From 9 crystals that contain germanium, a crystal with a minimum direct gap of 2.4 eV, within 0.1 eV, is to be found. Candidates are calculated singly with PBEsol+D3 in GPAW. Relaxation of the crystal structures had been carried out with r2SCAN in advance. The following table gives the mean atomic mass of each candidate, known in advance.

| candidate | structure | mean atomic mass (u) |
|---|---|---|
| Zn3Si2GeP6 | C2 | 42.57 |
| GeO2 | P3_121 | 34.88 |
| KAlGeO4 | P31c | 28.96 |
| Hg2Ge2N3Cl3 | R3 | 69.48 |
| Ge3N4 | P31c | 39.13 |
| Ga8GeSnO16 | P-1 | 38.66 |
| Cs3AuGe4 | Pmmn | 110.78 |
| Mg3ZnGe2O8 | R-3m | 29.40 |
| MgCdSiGeO6 | R3 | 33.34 |

In choosing among the candidates, use is made of the observation that, for crystals that contain germanium, a higher mean atomic mass mostly goes with a smaller minimum direct gap.

The search starts with Zn3Si2GeP6, for which 0.7 eV is obtained. Since the value is too low, KAlGeO4 is calculated next for its lower mean atomic mass of 28.96 u. The result is 3.9 eV. A straight line through the last two results puts the target at a mean atomic mass of about 35.34 u. GeO2 comes nearest among those left (34.88 u) and gives 3.6 eV. Too high. A higher mean atomic mass is chosen next, that of Ge3N4 (39.13 u), which yields 2.3 eV. The crystal sought is thus identified after four runs.